Finding the biaxial strain in the (001) plane that gives Al3Ga3As5N (Pmm2) a target minimum direct gap

Calculations with optB88-vdW in CP2K 2026.2 are used to find out at which biaxial strain in the (001) plane the minimum direct gap of Al3Ga3As5N (Pmm2) equals 0.603 eV, to within 0.008 eV. The crystal structures used here were relaxed beforehand with PBE. Runs are available only at the following settings: -1.6, -0.8, 0, +0.8 and +1.6 %.

At 0 %, the first calculation gives 0.534 eV.

This is below the target, and a single run does not show which way to move, so a second run is made at -0.8 %. It gives 0.490 eV.

A linear estimate from the last two results places the target near +1.25 %. The next run is therefore at +1.6 %, the closest setting available, and it gives 0.599 eV.

The search is complete after three runs, because this value is within the tolerance.